Among 11 crystals of space group R3m that contain selenium, the search is for a crystal with a formation energy of -0.25 eV/atom, allowing 0.02 eV/atom. Each candidate's formation energy is computed in turn with PBE+D3(BJ) in Quantum ESPRESSO 7.5.

Previous calculations have established the mean nearest-neighbour distance of all the candidates, which are summarised in the table below.

```
candidate,mean nearest-neighbour distance (Å)
ZnHgTeSe,2.60
BiSbTeSe2,2.91
AlAgSeO,2.32
BiSbSe3,2.86
Ga4TeSe2S,2.47
GaAsTeSe2,2.68
AlGaTl2Te2Se2,2.65
AlGa3Ag4Se4O4,2.36
Al4TeSe2S,2.47
Al4TeSeS2,2.44
Al2TeSe2,2.60
```

Earlier results for crystals of space group R3m that contain selenium show that those with a larger mean nearest-neighbour distance mostly also have a higher formation energy, and this guides the choice among the candidates. Calculated first, GaAsTeSe2 has a formation energy of -0.17 eV/atom. Too high, then. Moving to a smaller mean nearest-neighbour distance leads to ZnHgTeSe (2.60 Å), for which the calculation returns -0.24 eV/atom. This is the crystal the search was meant to find, and it took two runs to reach it.